### Setting the maximum atomic spin moment of MnFeNi5Pt (Pmmm) by means of biaxial strain in the (001) plane

At which biaxial strain in the (001) plane does the maximum atomic spin moment of MnFeNi5Pt (Pmmm) come to 3.19 μB, within 0.01 μB? The search answers this with PBEsol calculations in the unnamed code. Calculations are available only at -4.5, -3, -1.5 and 0 %.

At 0 %, the first run gives 3.24 μB.

A value that is too high came from the first run. That run used a setting at the end of the range. The remaining candidates all lie on one side. -1.5 % comes next. The result is 3.19 μB.

This value is close enough to the target. The search is complete.